# Locating the biaxial strain in the (100) plane at which Si10GeSn5 (P2) reaches a set density

We search for the biaxial strain in the (100) plane that brings the density of Si10GeSn5 (P2) to 4.06 g/cm³, allowing 0.01 g/cm³, using PET-MAD-S 1.6 in UPET. We can run the calculation at -1, 0, +1 and +2 %, but not at any other setting.

The search begins at 0 %, which gives 4.01 g/cm³. The value so far is too low. Since stretching a crystal usually lowers its density, the next run moves to -1 %. It gives 4.06 g/cm³. This is within the tolerance, so the search stops here.